Finding a suitable longitudinal speed of sound among crystals of four elements

This example searches 10 crystals of four elements for a longitudinal speed of sound of 2.99 km/s, within 0.20 km/s. Using SevenNet 0.13.0 with SevenNet-l3i5, we calculate the candidates one by one.

We start from the mean atomic mass, which is known for all candidates. It is listed here:

\begin{tabular}{lr}
\hline
candidate & mean atomic mass (u) \\
\hline
GaCdBiTe (R3m) & 129.7 \\
Sc2TaNbO8 (P2) & 41.0 \\
YSc2AlN4 (P2/m) & 32.7 \\
ScGaSnO5 (P2/m) & 39.2 \\
Mg2TiSn3O10 (Cm) & 38.3 \\
Al2GaInO6 (P-3m1) & 33.5 \\
GaIn3Sb2P2 (R3m) & 90.0 \\
TiTaMoSi6 (P2) & 54.8 \\
YAlGa4N6 (Cm) & 39.9 \\
Hf2Ta3NbN6 (P-6m2) & 89.7 \\
\hline
\end{tabular}

Since earlier results for crystals of four elements show that a higher mean atomic mass mostly goes with a lower longitudinal speed of sound, we can use the mean atomic mass to guide the choice.

The first candidate is YAlGa4N6, with a longitudinal speed of sound of 6.82 km/s. This is too high, so a crystal with a higher mean atomic mass comes next: GaCdBiTe, with 129.7 u. It gives 2.88 km/s. This crystal therefore meets the target, and the search stops after two runs.